The question is which of 12 crystals of space group P-3m1 reaches a minimum direct gap of 0.966 eV, to within 0.100 eV. Each candidate is calculated in turn using LDA in ABINIT 10.8.3. The crystal structures had been relaxed with PBE before these calculations. The following table gives the known mean atomic mass of each candidate.

| candidate | mean atomic mass (u) |
|---|---|
| NaLiNb2O4 | 34.97 |
| Mg2ZnO3 | 27.00 |
| Ba3Ta2CdO9 | 68.69 |
| NaLiTa2O4 | 56.98 |
| SrZn2N2 | 49.28 |
| CsNaI2 | 102.42 |
| MgZn2N2 | 36.62 |
| NaLiV2O4 | 24.48 |
| CaZn2N2 | 39.77 |
| CsInI2 | 125.38 |
| CsKI2 | 106.45 |
| CsLiI2 | 98.41 |

For crystals of space group P-3m1, earlier results show that a higher mean atomic mass mostly goes with a larger minimum direct gap, and the choice of candidates followed this trend. For the first candidate, SrZn2N2, the result is 0.429 eV. The value lies below the target. The next candidate, Ba3Ta2CdO9, has a higher mean atomic mass of 68.69 u and gives 3.560 eV. From a straight line through the last two results, the target should lie at a mean atomic mass of about 52.61 u. NaLiTa2O4, at 56.98 u, is the nearest of those left and gives 1.599 eV. To reach the target of 0.966 eV, the search rule and the values obtained so far call for a mean atomic mass in the range 49.28 u to 56.98 u. The untried candidates all lie outside this range, and for this reason no further runs were made. The best result remains that of SrZn2N2, 0.429 eV.